The Fermi velocity of crystals that contain sodium: a screening study

Which of 10 crystals that contain sodium has a Fermi velocity of 7.3 ×10⁵ m/s, within 0.2 ×10⁵ m/s? We calculate the Fermi velocity with r2SCAN in VASP, one candidate at a time. The structures were not relaxed with the method used for these calculations. They come from an earlier relaxation with PBEsol. The table gives the known mean atomic mass of every candidate.

```
candidate  structure  mean atomic mass (u)
NaTiBrN          R3m                    41
Na3In         I4/mmm                    46
NaTiO2          R-3m                    26
NaNiO2          R-3m                    28
NaWO2           R-3m                    60
NaGaTeSe        P4mm                    75
NaS        CsCl type                    28
NaS        rock salt                    28
NaTiIN           R3m                    53
NaCd            Pmmn                    68
```

We can use a trend from earlier results for crystals that contain sodium: those with a higher mean atomic mass mostly show a higher Fermi velocity. The first candidate is NaTiIN, and its Fermi velocity comes out as 2.5 ×10⁵ m/s. Because the last result is too low, the next choice is NaGaTeSe, a crystal with a higher mean atomic mass (75 u). It gives 7.7 ×10⁵ m/s. From a straight line through the two most recent results, the target corresponds to a mean atomic mass of about 73 u. The closest remaining crystal is NaCd (68 u), with a result of 9.7 ×10⁵ m/s. This goes against the rule: NaCd is further from the target, not closer. The mean atomic mass evidently does not decide everything, and the search goes on. Because the last result is too high, the next choice is NaWO2, a crystal with a lower mean atomic mass (60 u). It gives 7.4 ×10⁵ m/s. The result is within the tolerance, so this is the crystal we were looking for.